Goal: find the biaxial strain in the (0001) plane at which ZnCd5S6 (R3) has a minimum direct gap of 1.082 eV, give or take 0.004 eV. Method: PBEsol in GPAW. The runs are limited to the following settings: -3, -2, -1 and 0 %.

Run 1 at 0 % comes out at 1.166 eV. First run: an extreme setting, and the value is too high. There is nothing further out in that direction, so the search moves the other way. -1 % gives 1.151 eV. Still short of the target in the right direction, so I continued to -2 % and got 1.123 eV. Drawing a straight line through the last two results puts the target near -3.5 %. I ran the nearest setting, -3 %, and got 1.081 eV. This one is inside the tolerance, and the search ends with four runs.